# Value of the strain along [100] under uniaxial stress for a chosen transverse strain in WSiGe (Cmcm)

Which strain along [100] under uniaxial stress gives WSiGe (Cmcm) a transverse strain of -0.125 %, within 0.020 %? Runs with LDA in GPAW settle the question. Calculations are available only at the following settings: -1.6, -0.8, +0.8 and +1.6 %.

Starting at +1.6 %, the value comes out as -0.218 %.

The result is too low, and because a crystal that is stretched in one direction usually shrinks across it, the next setting is -0.8 %. It yields 0.119 %.

A straight line through the last two runs reaches the target at about +0.94 %. The nearest available setting, +0.8 %, gives -0.111 %.

The result meets the target of -0.125 % within the tolerance, so no further run is needed. The search took three runs.